# Tl2Te5 (I4/m): finding the biaxial strain in the (110) plane that gives the wanted strain normal to the plane

The question here is which biaxial strain in the (110) plane brings the strain normal to the plane of Tl2Te5 (I4/m) to 0.51 %, within 0.10 %. I ran PET-OMat-S+D3(BJ) in UPET 0.3.1 to find it. The available runs cover -1.6, -0.8, +0.8 and +1.6 % and nothing in between.

At +1.6 % the result is -0.98 %. At this point the value was too low, and it is known that a crystal that is stretched in a plane usually gets thinner across it. Following that, I tried -0.8 %, which gave 0.49 %. That is close enough, so no further runs were needed.